## Picking one of the crystals of space group Amm2 that contain carbon by its density

Which of 8 crystals of space group Amm2 that contain carbon has a density of 6.17 g/cm³, within 0.20 g/cm³? We calculate the density with PET-OMat-S in UPET, one candidate at a time. The mean atomic mass of the candidates is already available and is listed here.

```
candidate  mean atomic mass (u)
CrW2CN2                      77
V6BC3                        35
GePb4C3                     117
CuRuBC                       47
TaMnC2                       65
VMnC2                        32
Si7C                         26
NbMnC2                       43
```

For crystals of space group Amm2 that contain carbon, earlier results point to a simple trend: the mean atomic mass and the density tend to rise together, so a higher mean atomic mass mostly means a higher density. That trend guides our choice. First up is CrW2CN2. Its density is 13.13 g/cm³. We are too high, which points to a crystal with a lower mean atomic mass. With 26 u, Si7C fits, and it gives 2.46 g/cm³. Drawing a straight line through the last two results, we expect the target near a mean atomic mass of 44 u. The closest remaining candidate is NbMnC2, at 43 u, which gives 7.43 g/cm³. A straight line through the last two results puts the target at a mean atomic mass of about 39 u. Of the candidates left, V6BC3 comes nearest (35 u), and it gives 6.28 g/cm³. With that, this crystal meets the target of 6.17 g/cm³, and no further candidates need checking.